## AlGa2N3 (P3m1): biaxial strain in the (10-10) plane required for a target strain normal to the plane

Aim: find the biaxial strain in the (10-10) plane at which AlGa2N3 (P3m1) has a strain normal to the plane of -0.502 %, within 0.100 %. Calculations with PBEsol in VASP. The calculations can be done at -1.6, -0.8, +0.8 and +1.6 % and at no other settings.

At -0.8 % the first run gives 0.518 %.

Value too high at this point. Because a crystal that is stretched in a plane usually gets thinner across it, the correction points toward +1.6 %. Run at +1.6 %: -0.980 %.

A linear estimate gives about +0.83 %. Run at +0.8 %, nearest possible: -0.499 %.

That meets the target -0.502 % within tolerance. Search stopped after three runs.